### Finding the share of S replaced by Sb that gives GeS (sheet) a chosen distance to the site's neighbours

Using PET-OMat-S in UPET, I searched for the share of S replaced by Sb at which GeS (sheet) has a distance to the site's neighbours of 2.792 Å, with a tolerance of 0.001 Å. Only a fixed set of settings was available for the calculations, namely 0, 6.25, 12.5 and 25 %, so the answer has to be one of these.

A first run was made at 25 %, and the result is 2.872 Å. The first run used the setting at one end of the available range, and the value it gave was too high. This meant that only the settings on one side of it were left to try, so the next run used 12.5 %, which gave 2.794 Å. The value moved towards the target without reaching it, so 6.25 % was tried next and gives 2.792 Å. This is close enough to 2.792 Å to meet the tolerance, and so the search ended.

For reference, every run is summarised in the following table in the order it was performed.

\begin{tabular}{lr}
\hline
share replaced (\%) & mean distance to neighbours (Å) \\
\hline
25 & 2.872 \\
12.5 & 2.794 \\
6.25 & 2.792 \\
\hline
\end{tabular}